**Finding a crystal with a set transverse speed of sound among crystals of space group P3m1 that contain tin**

We searched 10 crystals of space group P3m1 that contain tin for one with a transverse speed of sound of 1.539 km/s (within 0.100 km/s). Candidates were calculated one after another with SevenNet-l3i5 in SevenNet 0.13.0. For each candidate, the mean atomic mass was known beforehand:

```
candidate   mean atomic mass (u)
MgSnN2                        43
MgSnP2                        51
GeSnPb2                      151
Cu2AgAuSn4                   113
Si7SnC8                       26
Si11Sn                        36
MgSnAs2                       73
NiCu2AuSn4                   107
CuAgSn3                      106
Si7Sn5                        66
```

For crystals of space group P3m1 that contain tin, earlier results indicated that the transverse speed of sound is mostly lower where the mean atomic mass is higher. The choice was guided by this.

We started with MgSnAs2, which gave 1.830 km/s. Since the result was too high, we chose NiCu2AuSn4, with a higher mean atomic mass (107 u). Its result was 1.482 km/s. That matched the target of 1.539 km/s, and no further crystals were checked.